# Selecting a crystal by minimum direct gap among films that contain nitrogen

Of 9 films that contain nitrogen, one with a minimum direct gap of 2.8 eV, within 0.1 eV, is sought. Each candidate is calculated in turn with r2SCAN in VASP 6.6.1.

Mean nearest-neighbour distance of the candidates, from earlier calculations:

| candidate | crystal structure | film | mean nearest-neighbour distance (Å) |
|---|---|---|---|
| SiN2(110) | Pa-3 | 7.9 Å | 1.5974 |
| InN(110) | zinc blende | 8.9 Å | 2.1209 |
| Ti2N2O(010) | Cc | 5.1 Å | 1.8736 |
| Al2Ga3SbAs3N3(10-10) | P31m | 5.1 Å | 2.0782 |
| TaNO(100) | P2_1/c | 14.7 Å | 1.9963 |
| CaCd2C3N6(010) | C2/m | 10.7 Å | 1.5011 |
| Sc3AlN4(11-20) | R-3m | 7.8 Å | 2.0760 |
| Al3SbPN(010) | Cm | 7.3 Å | 2.0676 |
| B2PN(11-20) | R3m | 5.8 Å | 1.5728 |

Among films that contain nitrogen, a larger mean nearest-neighbour distance has mostly gone with a smaller minimum direct gap in earlier results. The choice of candidate follows this trend.

The first candidate is Al2Ga3SbAs3N3(10-10). Its minimum direct gap: 0.7 eV.

The result falls short of the target. Next: CaCd2C3N6(010), whose mean nearest-neighbour distance is smaller (1.5011 Å). Result: 3.1 eV.

A straight line through the last two results puts the target at a mean nearest-neighbour distance of about 1.5732 Å. Nearest among those left: B2PN(11-20) (1.5728 Å), which gives 1.5 eV.

No crystal found. The mean nearest-neighbour distance sought lies between 1.5011 Å and 1.5728 Å, as follows from the results so far and the rule guiding the search. None of the remaining untried candidates has a mean nearest-neighbour distance there. Closest value: 3.1 eV, for CaCd2C3N6(010).